Runs with rev-vdW-DF2 in VASP 6.6.1 are made on 14 crystals that contain selenium, one candidate at a time, to find one with a Young's modulus of 59.0 GPa to within 2.0 GPa.

From earlier work, the volume per atom of each candidate is as follows.

```
candidate,structure,volume per atom (Å³)
TiPtSe2S2,Cm,20.18
CsLiSe,P4/nmm,28.55
PdPtSe2S2,P2_1,20.98
ZrSnSe2S2,Pm,24.59
TiSe2,Pa-3,20.81
GeSe,Pnma,23.59
HfSnSe2S2,P-3m1,23.85
ZnSnSeS,R3m,26.10
PbSe,P6_3mc,31.96
In2SeS,Cm,25.29
TiWSe2S2,P3m1,19.62
ZrPtSe2S2,Pm,21.79
GeSe,R3m,23.10
HSe,P4_12_12,17.86
```

Previous results suggest that, for crystals that contain selenium, the Young's modulus is mostly lower where the volume per atom is larger. Candidates are picked with this in mind. The calculation for In2SeS, the first candidate, gives 44.1 GPa. The value falls short, so we pick ZrPtSe2S2, with a smaller volume per atom of 21.79 Å³. Result: 54.5 GPa. Linear estimate from the last two results: a volume per atom of about 20.28 Å³. The closest remaining candidate is TiPtSe2S2, at 20.18 Å³, which gives 57.8 GPa. This crystal is the one sought, and the search ends.